## Matching a wanted volume per atom within a set of crystals of space group Fm-3m

Among 11 crystals of space group Fm-3m, one was sought whose volume per atom came to 20.06 Å³, to within 0.40 Å³. The candidates were calculated one by one with PBE, using the unnamed plane-wave code. The table below lists the mean atomic mass of the candidates, which was known before the search began.

| candidate | mean atomic mass (u) |
|---|---|
| Co3Bi | 96.4 |
| NaS6 | 30.8 |
| CaF7 | 21.6 |
| TaAg2Br6 | 97.3 |
| VBe3 | 19.5 |
| Si3Cl | 29.9 |
| Zr3Si | 75.4 |
| Au3As | 166.5 |
| Na3SbF6 | 30.5 |
| PdB3 | 34.7 |
| Nb3Cr | 82.7 |

In choosing among the candidates, use was made of earlier results for crystals of space group Fm-3m: those with a higher mean atomic mass had mostly shown a larger volume per atom.

1. For VBe3, the first candidate, the volume per atom was 9.42 Å³.
2. Since the result was too low, the search moved to TaAg2Br6, a crystal with a higher mean atomic mass of 97.3 u. Its value was 30.39 Å³.
3. By a linear estimate through the last two results, the target lay at a mean atomic mass of about 59.0 u. Of those not yet calculated, Zr3Si, at 75.4 u, came closest. It gave 19.86 Å³.

This result met the target of 20.06 Å³ within the tolerance, so the crystal sought had been identified after three runs.